This search targets a maximum zone-centre phonon frequency without LO shift of 236.84 cm⁻¹, within 2.00 cm⁻¹, for Lu3YNi4Sb4 (P-43m). The variable is the pressure, and r2SCAN calculations in the unnamed plane-wave code supply each value. We restrict the runs to 0, 3, 6, 9 and 12 GPa, and no intermediate settings are computed.

At 0 GPa, the first calculation yields 215.28 cm⁻¹. Because the opening run already sits at the end of the range and falls short of the target, the search can only continue in one direction. The next run uses 6 GPa and yields 236.72 cm⁻¹. This is within the tolerance of the target value, so the search ends.